In4SbP3 (P-43m): finding the share of In replaced by Ga that gives the wanted bulk modulus

I wanted the share of In replaced by Ga at which In4SbP3 (P-43m) has a bulk modulus of 57.45 GPa, to within 0.50 GPa. To find it, I ran PBE in VASP. I have 0, 25, 50 and 75 % to choose from when setting up runs, and nothing in between.

The first run, at 0 %, gives 51.34 GPa. Since the starting setting was already an extreme one and the result was too low, I could only move in one direction. The next run, with 50 %, gives 57.22 GPa. This meets the target of 57.45 GPa within the tolerance, and I stopped after two runs.